Using r2SCAN in VASP, we compute the minimum direct gap of 13 crystals that contain indium one by one until a candidate reaches 0.40 eV within 0.10 eV. Before computing these values, we optimize the structures with PBEsol. The following table gives the known mean atomic mass of each candidate.

```
candidate	structure	mean atomic mass (u)
Cs2InTlH6	Fm-3m	59
Zn2In2CdO6	R3m	52
Sc6InN7	R-3m	34
In2Au2S3O3	C2	77
YSc4InN6	P4mm	39
Sc2GaInO6	R3	37
AlGa2InO6	P-3m1	38
Sc4AlInN6	C2/m	34
Al4InAs2P3	Imm2	47
ScInN2	Pmma	47
AlGaIn2As4	R3m	78
GaInSbP	R3m	84
NaInPI	R3m	74
```

The choice of candidates follows a trend seen in earlier results for crystals that contain indium. In these, a higher mean atomic mass usually comes with a smaller minimum direct gap. The search begins with Al4InAs2P3, which yields 1.67 eV. This is too high, so we turn to a crystal with a higher mean atomic mass: NaInPI, with a mean atomic mass of 74 u, gives 1.70 eV. The rule of thumb fails for NaInPI, whose result lies further from the target. The mean atomic mass alone thus does not determine the result, and we continue. A higher mean atomic mass should lower the result, so we calculate GaInSbP, with 84 u, and find 0.40 eV. This crystal fulfils the criterion, which concludes the search.